## Matching a wanted mean nearest-neighbour distance within a set of crystals of space group R3m

The search covered 12 crystals of space group R3m, and the aim was a mean nearest-neighbour distance of 2.200 Å, within 0.020 Å. The mean nearest-neighbour distance was obtained for each candidate in turn with PBEsol in VASP. Already known for all candidates was the mean atomic mass, as shown in the following table.

```
candidate    mean atomic mass (u)
MnInF3                       45.4
TaNbW5Mo                    161.1
Si4C                         24.9
Li3SbTe3S                    69.7
Li4ZnGaAg2                   47.3
Si3GeSn2C4                   44.2
Tl3SbS3                     118.7
Li3TaSe3S                    58.8
ZrTiCN                       41.3
Ga8Bi2SbP5                   78.3
Pt2Re2SnSb                  167.2
Ga3Sb4As2P5                  71.5
```

The selection was guided by earlier results for crystals of space group R3m, in which the mean nearest-neighbour distance was mostly larger where the mean atomic mass was higher.

The first candidate was Tl3SbS3, whose mean nearest-neighbour distance came out at 2.687 Å. This was too high, so a crystal with a lower mean atomic mass was taken next: ZrTiCN, whose mean atomic mass was 41.3 u. It gave 2.196 Å. This crystal was therefore the one sought, and the search ended after two runs.